Target maximum zone-centre phonon frequency without LO shift: a search over crystals that contain germanium

Target: a maximum zone-centre phonon frequency without LO shift of 790 cm⁻¹, within 20 cm⁻¹, among 9 crystals that contain germanium. Candidates are computed one by one using PBEsol in VASP 6.6.1.

From earlier calculations, the candidates have the following volumes per atom:

```
candidate	structure	volume per atom (Å³)
GeSnO4	P-42_1m	10.779
Si7Ge	R3m	20.356
ZrHf2GeO8	P2/m	11.724
SiGe4SnN8	R3m	10.213
Si5GeN8	F-43m	8.544
In4GeP2Te	I-42m	28.614
WSiGe2	P-4m2	21.902
Sc2GeSnO7	Cm	13.321
Ni4Si3Ge	R3	11.540
```

Earlier results for crystals that contain germanium show that those with a larger volume per atom mostly have a lower maximum zone-centre phonon frequency without LO shift, which guides the choice.

We start with Ni4Si3Ge, which gives 373 cm⁻¹.

Since the value is too low, we pick Si5GeN8 with its smaller volume per atom (8.544 Å³) and obtain 960 cm⁻¹.

By a straight line through the last two results, the target lies at a volume per atom of about 9.412 Å³. The closest remaining crystal, SiGe4SnN8 (10.213 Å³), gives 902 cm⁻¹.

Too high. Next is GeSnO4, with the larger volume per atom of 10.779 Å³, giving 782 cm⁻¹.

This lies close enough to the target of 790 cm⁻¹, which makes this crystal the answer.